The target was a volume per atom of 26.90 Å³, within 0.01 Å³, for GeSnSe2 (Pmc2_1), to be reached by choosing the strain along [100] under uniaxial stress. The calculations were done with rVV10 in VASP. Runs were possible only at -4.5, -3, -1.5 and 0 %.

The first calculation was done at 0 % and gave 27.00 Å³.
The value so far was too high. Since stretching a crystal usually gives it more volume, the next run used -3 %, which gave 26.87 Å³.
With the target between the values at -3 % and 0 %, the next setting was -1.5 %, which gave 26.94 Å³.
Since -3 % and -1.5 % are neighbouring settings and their results enclosed 26.90 Å³, no further runs were possible. Neither was within the tolerance. The closest value, 26.87 Å³, came from -3 %, and a straight line between the two results reached the target at about -2.4 %.